Finding the biaxial strain in the (001) plane that gives Cs2SnCl6 (Fm-3m) the wanted strain normal to the plane

The aim was to find the biaxial strain in the (001) plane at which Cs2SnCl6 (Fm-3m) has a strain normal to the plane of -0.92 %, to within 0.10 %, using r2SCAN calculations in GPAW 26.7.0. Calculations are available only at -1, -0.5, +0.5 and +1 %, so the answer is limited to these settings.

Starting at +0.5 %, we obtain -0.47 %.
So far the result is too high. Because a crystal that is stretched in a plane usually gets thinner across it, the search continued with +1 % and obtained -0.95 %.
The result falls within the tolerance, so no further runs are needed. In total the search took two runs.
By interpolation between the runs, -0.92 % itself corresponds to about +0.969 %.